# Screening films with (010) faces for a specified electron affinity

The electron affinity of 12 films with (010) faces is calculated one candidate at a time, with PBEsol in VASP 6.6.1, until one reaches 4.47 eV within 0.10 eV. Earlier calculations provide the band gap listed below for each candidate.

```
candidate        crystal structure                     film  band gap (eV)
MgZn3SeS3(010)                  Cm                    5.8 Å            2.7
NaLiH4N2(010)                 Fdd2                   10.5 Å            2.3
BaSnS2(010)                      –  12 Å, Ba at the surface            1.7
Al6As5P(010)                    Cm                   12.0 Å            0.9
AlGaB2N4(010)                   Cm                    7.1 Å            2.1
ScAlInN3(010)                 Imm2                    8.9 Å            1.6
Hf2TiO6(010)                     –   8 Å, Ti at the surface            2.3
Al2CdSnSb4(010)                 Cm                    9.0 Å            0.3
ScInN2(010)                     Cm                    8.9 Å            1.3
Hf3Sn3S4O8(010)                  –    7 Å, S at the surface            1.3
BaAg2SnSe4(010)               I222                    3.7 Å            1.8
Bi3SbTe5Se(010)                 Cm                    8.6 Å            0.7
```

For films with (010) faces, earlier results link a larger band gap to a smaller electron affinity in most cases. The choice follows this rule. The first candidate is NaLiH4N2(010), with an electron affinity of 1.67 eV. The value falls short of the target, so the next candidate has a smaller band gap. Al2CdSnSb4(010), at 0.3 eV, gives 4.43 eV. This meets the target within the tolerance, so the search ends here with this crystal.